Which of 11 crystals that contain bismuth had a longitudinal speed of sound of 2.786 km/s, within 0.100 km/s? The longitudinal speed of sound was calculated for one candidate at a time with r2SCAN in VASP. Before the search, the mean atomic mass was on hand for all candidates:

```
candidate	mean atomic mass (u)
BaMg2Bi2 (P-3m1)	120.78
Al4Bi2SbAs (P-42m)	90.32
GaBiSO6 (P312)	45.20
SrMg2Bi2 (P-3m1)	110.84
Nb6BiSb (Pm-3)	111.02
Be6BiAsP2 (Fmm2)	39.99
Rh2Bi (antifluorite)	138.27
SrCd2Bi2 (P-3m1)	146.08
YNiBi (half-Heusler)	118.86
Li6BiAs (P4/mmm)	40.69
CaMg2Bi2 (P-3m1)	101.33
```

This rule held for crystals that contain bismuth in earlier results: those with a higher mean atomic mass mostly had a lower longitudinal speed of sound. It shaped the order of the search.

The first candidate was Li6BiAs, with a longitudinal speed of sound of 4.229 km/s. The value was too high, pointing to a higher mean atomic mass. The next candidate, Al4Bi2SbAs with 90.32 u, gave 4.307 km/s. The result for Al4Bi2SbAs moved away from the target, against the rule of thumb, so the mean atomic mass was not all that counted. The search went on. Since the value was above the target, Rh2Bi was tried next, with a higher mean atomic mass of 138.27 u. The result was 4.100 km/s. That was too high, so the next candidate had a higher mean atomic mass: SrCd2Bi2, with 146.08 u. It gave 2.799 km/s. With that result, the search had found its crystal after four runs.